I search for the share of Te replaced by Se that gives IrTe2 (C2/m) a mean nearest-neighbour distance of 2.5008 Å (tolerance 0.0070 Å), calculating with r2SCAN in VASP. Runs are possible at 0, 16.7, 66.7, 83.3 and 100 % only, so I have to work with those points.

Starting point: 66.7 %, giving 2.5170 Å. Too high. With a single run I cannot tell the direction, so I make a second run at 100 %, which gives 2.4671 Å. From a straight line through the last two runs the target should lie at about 78 %. At 83.3 %, the closest I can use, I get 2.4991 Å. That is within the tolerance, so I stop here after three runs.